Searching crystals of space group C2/m for a target band gap

Looking among 12 crystals of space group C2/m for a band gap of 2.386 eV within 0.200 eV. Band gap is calculated for one candidate at a time, with SCAN in VASP. The input structures are PBEsol relaxed structures.

Candidates and their known mean atomic mass:

| candidate | mean atomic mass (u) |
|---|---|
| La2MnAlO6 | 46 |
| MgZnCdO3 | 42 |
| TiMnSi2Pb2 | 96 |
| RhRu | 102 |
| Si3GeO8 | 24 |
| Al6Ni5Pd | 47 |
| NbW2Mo | 139 |
| SiSn | 73 |
| Co2PdPt | 105 |
| ZrTiSn2S8 | 53 |
| LiNbO3 | 30 |
| Bi2Sb2Te3Se3 | 128 |

The choice is guided by earlier results for crystals of space group C2/m: where the mean atomic mass is higher, the band gap is mostly smaller.

Start with Co2PdPt. Its band gap is 0.000 eV. The result is too low, so Al6Ni5Pd follows, its mean atomic mass lower at 47 u. Result 0.000 eV. That is too low, so the next candidate has a lower mean atomic mass: Si3GeO8, with 24 u. It gives 4.581 eV. By a straight line through the last two points, the target lies near 35 u in mean atomic mass. LiNbO3 (30 u) is nearest and gives 4.052 eV. The result is too high, so La2MnAlO6 follows, its mean atomic mass higher at 46 u. Result 0.328 eV. The last two results, joined by a straight line, reach the target at a mean atomic mass of approximately 37 u. The next candidate is therefore MgZnCdO3 (42 u), giving 1.489 eV. The search stops here. Judging by the results so far and the rule that guided the search, the wanted crystal has a mean atomic mass between 30 u and 42 u. None of the candidates not yet tried is in that range. The closest so far is MgZnCdO3, with 1.489 eV.